Finding a target formation energy among crystals that contain germanium

I looked among 15 crystals that contain germanium for a formation energy of -2.662 eV/atom, within 0.100 eV/atom. The formation energy was calculated for one candidate after another, with MACE-MPA-0 in MACE.

Earlier calculations give the volume per atom of all candidates, as listed below.

| candidate | structure | volume per atom (Å³) |
|---|---|---|
| HfNbSi2Ge2 | C2 | 16.159 |
| Zn4SiGeSn2O12 | R3 | 10.505 |
| Si2GeSnO8 | Cmm2 | 9.521 |
| Ba6GeSnO2 | Fm-3m | 32.330 |
| Hf5GeN8 | F-43m | 12.741 |
| SiGeS4 | P2_1 | 25.069 |
| Ti2SiGeO8 | I-4 | 9.415 |
| HfTa5Ge3C3 | P3m1 | 17.327 |
| GeSb2Te4 | R-3m | 30.430 |
| Si3GeSn | R3m | 23.764 |
| Zr2HfGeO8 | I-4 | 11.275 |
| Si4Ge3Sn2C | Cm | 21.281 |
| Ge3Pb | P-6m2 | 27.767 |
| Zn2SiGeP4 | Pc | 20.146 |
| GePbB2C | Ima2 | 15.926 |

Among crystals that contain germanium, earlier results show that those with a larger volume per atom mostly have a higher formation energy. I used this to guide the choice.

My first calculation was for HfTa5Ge3C3. The result is 0.079 eV/atom. Too high, so I looked for a smaller volume per atom and took Ti2SiGeO8 (9.415 Å³). The result is -2.617 eV/atom. I therefore take this crystal as the answer to the search, after two runs in total.